For 9 crystals of three elements, the band gap is calculated with PBEsol in SIESTA 5.4.2, candidate by candidate, until one reaches 4.146 eV within 0.090 eV. A prior relaxation with PBE provided the crystal structures for these calculations. Already known for every candidate is the mean atomic mass, listed here:

| candidate | mean atomic mass (u) |
|---|---|
| Mg4CdO5 (Immm) | 29.0 |
| TiSi2O6 (C222) | 22.2 |
| Si6SnC7 (R3m) | 26.5 |
| CoRhRu2 (P-6m2) | 91.0 |
| Nb2MoN3 (Immm) | 54.0 |
| BaNa2Si4 (Ima2) | 42.2 |
| Hf2Si3C5 (P3m1) | 50.1 |
| TaBrN (Cmmm) | 91.6 |
| ZrNb2N3 (P-3m1) | 53.2 |

Earlier results for crystals of three elements show that those with a higher mean atomic mass mostly have a smaller band gap. The search uses this to choose the next candidate.

The first run, for CoRhRu2, yields a band gap of 0.000 eV.

The result lies below the target. Next is Si6SnC7, whose mean atomic mass of 26.5 u is lower, and the calculation gives 0.549 eV.

Too low. The next candidate, TiSi2O6, has a lower mean atomic mass of 22.2 u and gives 4.084 eV.

The result is close enough to the target, and the search stops at this crystal.